Determination of the biaxial strain in the (0001) plane required for a target strain normal to the plane in ThGa2 (P6/mmm)

The strain normal to the plane of ThGa2 (P6/mmm) was calculated with the unnamed code at the r2SCAN level for several values of the biaxial strain in the (0001) plane, until a value of -1.471 % was reached within 0.100 %. The available settings are restricted to -1.5, -0.75, +0.75 and +1.5 %.

The search was started at +0.75 %, where -0.742 % was found.

The value obtained so far was too high. Since a crystal that is stretched in a plane usually gets thinner across it, the search moved to +1.5 %, which gave -1.456 %.

This result agrees with the target within the tolerance, so that no further runs were required.